The share of Al replaced by In required for ScAl3O6 (R3) to have a band gap of 2.72 eV, within a tolerance of 0.20 eV, is found through a series of r2SCAN calculations in VASP. All structures had been relaxed with PBEsol prior to the calculations reported here. Runs can be carried out at 0, 33.3, 66.7 and 100 %, and at no other setting.

The opening run is made at 33.3 % and gives 4.47 eV. The result lies above the target. Since one run alone does not indicate the direction, a second run follows at 0 %, giving 5.78 eV. The last two runs, joined by a straight line, point to roughly 78 %. At 66.7 %, the closest setting that can be used, the result is 3.23 eV. Because the previous step fell short, the setting is advanced to 100 %. The result is 2.77 eV. The target of 2.72 eV is thereby met within the tolerance, and the search ends after four runs.

The following table gives all runs in the order in which they were carried out.

```
share replaced (%),band gap (eV)
33.3,4.47
0,5.78
66.7,3.23
100,2.77
```